**The share of S replaced by Se at which ZrTaW2S8 (Pmm2) reaches a given density**

To find the share of S replaced by Se at which ZrTaW2S8 (Pmm2) has a density of 7.885 g/cm³ (within 0.080 g/cm³), calculations were run with PBE+D3(BJ) using VASP 6.6.1. The data set contains runs for 0, 12.5, 62.5, 75 and 100 %, and for no other settings.

The search starts at 62.5 %, where the result is 7.716 g/cm³.

That is too low, but one result alone does not tell which way to move. So the next run is at 12.5 %, which gives 6.868 g/cm³.

A straight line through the last two runs reaches the target at about 72 %. The nearest available setting is 75 %, which gives 7.915 g/cm³.

The result is within the tolerance, so the search stops here.